This workflow searches 12 crystals of four elements for a minimum direct gap of 1.663 eV, accepting results within 0.100 eV. Each candidate is calculated in turn with r2SCAN+rVV10 in VASP 6.6.1. The candidates and their volume per atom, as found in earlier calculations, are as follows.

```
candidate  structure  volume per atom (Å³)
HfSnSe2S2       P3m1                  24.2
ScGa2BN4        P3m1                   9.9
MgCdPb2O4       P4mm                  15.9
CdHgSeS         P3m1                  27.2
ScPbSbBr2      P-6m2                  43.6
MgCdHgSe3       P3m1                  27.9
YScGaN3         Imm2                  11.9
SrSc2B2O7        R32                  16.5
NaHf2BiO6      Fm-3m                  13.4
BaSrTi2O6       P4mm                  12.3
Na2AlGaS4        I-4                  22.1
SrZr2PbO6     P4/mmm                  14.2
```

Among crystals of four elements, a larger volume per atom has mostly gone with a smaller minimum direct gap in earlier results. The search uses this to decide which candidate to try.

1. The search starts with Na2AlGaS4. Its minimum direct gap comes out at 3.776 eV.
2. As the value exceeds the target, a crystal with a larger volume per atom is chosen next. This is ScPbSbBr2, at 43.6 Å³, and the result is 1.043 eV.
3. The last result is short of the target, so the search moves to MgCdHgSe3, which has a smaller volume per atom (27.9 Å³). It returns 0.633 eV.
4. The rule of thumb fails for MgCdHgSe3, whose result lies further from the target. The volume per atom alone does not decide the outcome, and the search carries on. Since the value is too low, HfSnSe2S2 is tried next because of its smaller volume per atom of 24.2 Å³. Its result is 1.620 eV.

With this result inside the tolerance, the crystal sought has been found.